Picking one of the crystals of three elements by its density

Which crystal should we pick? The candidates are 12 crystals of three elements. The goal is a density of 4.8 g/cm³, within 0.3 g/cm³. We compute the density of each candidate separately, with MACE-MPA-0 in MACE.

We already know the mean atomic mass for every candidate. Here it is:

| candidate | structure | mean atomic mass (u) |
|---|---|---|
| HfV2N3 | I4/mmm | 54 |
| Ta4CBr | P4mm | 136 |
| Ni5Si3Ge2 | P2/m | 52 |
| Pt4Bi7Sb | R3 | 197 |
| LaPtBi | half-Heusler | 181 |
| Ni2SiGe | Pmm2 | 55 |
| LaAl7Au3 | R-3c | 84 |
| ZnSnN2 | R-3m | 53 |
| FePd2Pt | Heusler | 116 |
| Y2Sc3N5 | R-3m | 38 |
| TaNbC2 | P4/mmm | 74 |
| HfSn3Se8 | R-3m | 97 |

In earlier results for crystals of three elements, mean atomic mass and density mostly rise together. So we pick candidates by their mean atomic mass. Our first calculation is for HfV2N3. It gives 8.9 g/cm³. Above the target, so the next candidate should have a lower mean atomic mass. Y2Sc3N5, at 38 u, gives 4.9 g/cm³. That is our crystal. In total we made two runs.